The biaxial strain in the (001) plane at which AlIn2BN4 (I-4) reaches the wanted density

For AlIn2BN4 (I-4), we want a density of 6.11 g/cm³ (within 0.01 g/cm³) and ask which biaxial strain in the (001) plane gives it. Calculations with PBE+D4 in the unnamed code were used to find out. The calculations could be done at -2, -1, 0, +1 and +2 % only.

The run at 0 % comes out at 6.00 g/cm³. Our current value is too low. From physics we expect that stretching a crystal usually lowers its density. Following that, we chose -1 %, and it gave 6.05 g/cm³. Drawing a straight line through the last two results puts the target near -2.2 %, so we ran the closest available setting, -2 %, and got 6.11 g/cm³. This meets the target of 6.11 g/cm³ within the tolerance, which ends the search.